The question for Si4GeSnN8 (Pm) is at which strain along [001] under uniaxial stress its density reaches 4.10 g/cm³, within 0.01 g/cm³. We are answering it with SevenNet-0 calculations in SevenNet. For now, the set of settings we can run is limited to -3, -1.5, 0, +1.5 and +3 %.

At −3 %, the starting point, the result is 4.20 g/cm³.

So far the result is too high. Since stretching a crystal usually lowers its density, we moved to 0 % next, and that gave 4.15 g/cm³.

From the last two points, a straight line hits the target at roughly +3.0 %. The closest setting on offer is +3 %, with a result of 4.10 g/cm³.

That is within the tolerance, so the search ends here after three runs.